Finding the share of Si replaced by Ge that gives PtSi2 (fluorite) a chosen maximum zone-centre vibration frequency

We want to know at which share of Si replaced by Ge the maximum zone-centre vibration frequency of PtSi2 (fluorite) reaches 178.70 cm⁻¹, within 7.00 cm⁻¹. We answer this with SevenNet-l3i5 calculations in SevenNet. Runs are available at 0, 37.5, 62.5, 75 and 100 % and at no other settings.

The first run, at 37.5 %, gives 311.64 cm⁻¹. Since the result is above the target and one run gives no direction, we add a run at 62.5 %, which yields 263.57 cm⁻¹. The result moved the right way but is still short of the target, so we go on to 75 %, which gives 227.36 cm⁻¹. At 100 %, the available setting closest to the linear estimate of 92 % from the last two runs, the result is 181.90 cm⁻¹. With this result inside the tolerance, we stop after four runs.